The task is to find the share of Te replaced by Se that brings the mean nearest-neighbour distance of ZrTe2 (single layer) to 2.7959 Å. A deviation of up to 0.0100 Å is accepted. We use PBEsol in Quantum ESPRESSO. We can compute results at 0, 25, 50, 75 and 100 %, and at no other setting.

The first run, at 75 %, gives 2.7086 Å. This value is too low. With only one run, the direction is open. A second run at 100 % gives 2.6742 Å. By a linear estimate from the last two runs, the target lies near 12 %. The closest setting is 0 %. Its result is 2.8811 Å.

The last two runs define a straight line. It meets the target near 41 %. The nearest setting we can use is 50 %, which gives 2.7422 Å. The last two runs suggest, on a straight line, about 31 %. So the next run is at 25 %, the nearest setting. It gives 2.7945 Å. This meets the target of 2.7959 Å within the tolerance. The search ends after five runs.